Which of 10 point defects in crystals that contain lithium has a substitution energy of 6.462 eV, within 0.200 eV? We calculate the substitution energy one candidate at a time with r2SCAN in the unnamed code. Known values of the change in volume per atom, from earlier calculations, are as follows:

\begin{tabular}{lrrr}
\hline
candidate & crystal structure & defect & change in volume (\%) \\
\hline
LiH & rock salt & Mn-doped, cell of 54 atoms & -1.9 \\
NaLiNb2O6 & R3 & H-doped, cell of 40 atoms & -0.2 \\
Ac4LiHgGe2 & R-3m & Mg-doped, cell of 32 atoms & 0.0 \\
Li3Bi & Fm-3m & Cd-doped, cell of 32 atoms & 2.9 \\
Li2MgBi & P4/mmm & Pb-doped, cell of 32 atoms & -0.1 \\
Li2MnO3 & C2/m & P-doped, cell of 36 atoms & 5.5 \\
LiAuTe & Fddd & Mg-doped, cell of 24 atoms & -3.1 \\
LiC & Immm & Ca-doped, −1\% biaxial strain in the (001) plane, cell of 64 atoms & 1.9 \\
LiNbO3 & R3c & Te-doped, cell of 40 atoms & 4.9 \\
Li6BrClO2 & P4/mmm & Ni-doped, cell of 30 atoms & 0.5 \\
\hline
\end{tabular}

For point defects in crystals that contain lithium, earlier results link a larger change in volume per atom to a higher substitution energy in most cases. Candidates are picked with this in mind.

1. Starting with Mg-doped LiAuTe, we obtain −0.797 eV.
2. The value is short of the target, so we pick Te-doped LiNbO3, whose change in volume per atom is larger at 4.9 %. The calculation gives 8.731 eV.
3. From the last two results, a linear estimate points to a change in volume per atom of roughly 3.0 %. Among those left, Cd-doped Li3Bi is closest with 2.9 %. It returns 1.678 eV.

Status: no match found. The rule guiding the search, together with the results so far, puts the required change in volume per atom between 2.9 % and 4.9 %. None of the candidates not yet computed lies there. Closest result: Te-doped LiNbO3, with 8.731 eV.